We want to know at which biaxial strain in the (001) plane the maximum zone-centre phonon frequency without LO shift of Cd2SeS (P-4m2) comes to 256.70 cm⁻¹, give or take 0.80 cm⁻¹. The calculations were done with PBEsol in VASP. Keep in mind that we can run it at -3, -1.5, 0, +1.5 and +3 %, and at no other setting.

I started at 0 %, which gave 251.37 cm⁻¹. This is below the target, but a single run doesn't show which way to move. A second run at −1.5 % gave 256.85 cm⁻¹. This result is close enough to 256.70 cm⁻¹, so no further runs are needed. The search took two runs in total. Interpolating between the runs, exactly 256.70 cm⁻¹ would be reached at about −1.46 %.